This search concerns SrLi4Se2I2 (P4/mmm): which strain along [110] under uniaxial stress gives a transverse strain of 0.43 %, within 0.05 %? Each run is a PBEsol calculation in Quantum ESPRESSO. Only the settings -2, -1, +1 and +2 % are available, so the search is limited to these values.

The first run, at +2 %, gives -0.51 %. The current value is too low. From physics, a crystal that is stretched in one direction usually shrinks across it. That points us to +1 %, and the run gives -0.27 %. From the last two runs, a linear estimate points to -1.9 %. Rounding to the nearest available setting, we run at -2 % and obtain 0.53 %. Since the runs at -2 % and +1 % bracket the target, the next setting is -1 %, in between. It gives 0.26 %. Between the neighbouring settings -2 % and -1 % lies the target of 0.43 %, and neither result is within the tolerance. The nearest is -2 %, at 0.53 %. Linear interpolation between the two results places the target at roughly -1.6 %.